This search aimed to find, among 11 crystals of space group P1, one whose minimum direct gap came within 0.10 eV of 1.05 eV. Each candidate was calculated in turn with r2SCAN using VASP.

For each candidate, the formation energy from earlier calculations is collected in the table below.

```
candidate     formation energy (eV/atom)
PtSi3P2                            -0.46
TaNbO5                             -2.97
Be4Se3S5                           -0.48
Al5Ga3N8                           -1.31
Si3SnO8                            -2.60
ZnCu2SnSeS3                        -0.55
TaNbS5                             -0.86
TaNbSe5                            -0.61
Mg2AsP7                            -0.38
Zn2Si2SbAsP2                       -0.24
Li4SiGeS6                          -1.14
```

Among crystals of space group P1, earlier results had shown that a higher formation energy was mostly accompanied by a smaller minimum direct gap. I used this to choose the next candidate.

The first candidate was PtSi3P2, whose minimum direct gap came out as 1.39 eV.

The result was too high. A candidate with a higher formation energy was therefore chosen, Zn2Si2SbAsP2 at -0.24 eV/atom, and it gave 1.10 eV.

The search therefore ended with this crystal, which came within the tolerance of the target.